For MoN (WC type), the aim is to find the share of Mo replaced by Ta at which the density comes to 14.821 g/cm³, within 0.300 g/cm³, using r2SCAN calculations in VASP. Within this work, runs are possible at 0, 33.3, 66.7 and 100 % and at no other settings.

Starting at 0 %, the calculation gives 9.026 g/cm³. Because the opening run already used the outermost setting and came out too low, the search could move in one direction only. The next run used 33.3 %, with the result 11.078 g/cm³. Linear estimation from the last two runs gives about 94 %. Of the available settings, 100 % lies nearest, and it yields 14.965 g/cm³. The tolerance is satisfied at this point, which concludes the search.

All of the runs described so far are summarised below, in the sequence in which they were performed.

| share replaced (%) | density (g/cm³) |
|---|---|
| 0 | 9.026 |
| 33.3 | 11.078 |
| 100 | 14.965 |